## Tuning the biaxial strain in the (001) plane to reach a chosen density in BaFe2S4 (I4/m)

Take BaFe2S4 (I4/m). We change its biaxial strain in the (001) plane until the density is 3.94 g/cm³, within 0.01 g/cm³. The calculations are PBE, done in GPAW. There are runs at 0, +0.8, +1.6 and +2.4 %. Those are the only settings we can use.

The first run is at 0 %. It gives 3.99 g/cm³. Right now we are too high. From physics, stretching a crystal usually lowers its density. So the next run should use +0.8 %. That run gives 3.94 g/cm³. That result falls inside the tolerance. The search ends here, with two runs in total.